Here the question is which crystal among 14 crystals that contain titanium reaches a formation energy of −0.45 eV/atom, within 0.05 eV/atom. We calculate the formation energy candidate by candidate with PET-OMat-S in UPET.

Earlier calculations already give the mean nearest-neighbour distance for each candidate, as listed in the following table.

```
candidate     structure  mean nearest-neighbour distance (Å)
TiTaAl6          P4/mmm                                2.721
Ti4NbN5            I4/m                                2.112
Ti2AuPt          P4/mmm                                2.798
Ti4Si3Ge           P2/m                                2.618
Ti4TeSe2S5           Cm                                2.459
HfTi2V2Si3         Pmmm                                2.593
ZrHf2Ti3C2N4       Amm2                                2.166
TiHg             P4/nmm                                2.873
Ti4Fe3Co          Im-3m                                2.563
HfTiGe              R3m                                2.565
TiMoN2               C2                                2.088
Ti8Mn4Be3Os       Pm-3m                                2.579
HfTiTa2Si8           P2                                2.572
Ti3AlN            Pm-3m                                2.236
```

Since earlier results for crystals that contain titanium show that those with a larger mean nearest-neighbour distance mostly have a higher formation energy, we let the mean nearest-neighbour distance guide our choice.

We begin the search with HfTiGe, obtaining a formation energy of −0.14 eV/atom. Too high. A crystal with a smaller mean nearest-neighbour distance should bring us closer, so we try Ti4TeSe2S5 with 2.459 Å, which gives −1.15 eV/atom. A straight line through the last two results puts the target at a mean nearest-neighbour distance of about 2.532 Å. Nearest remaining: Ti4Fe3Co (2.563 Å), which gives −0.41 eV/atom. At −0.41 eV/atom, the result for Ti4Fe3Co meets the target of −0.45 eV/atom, and the search is complete after three runs.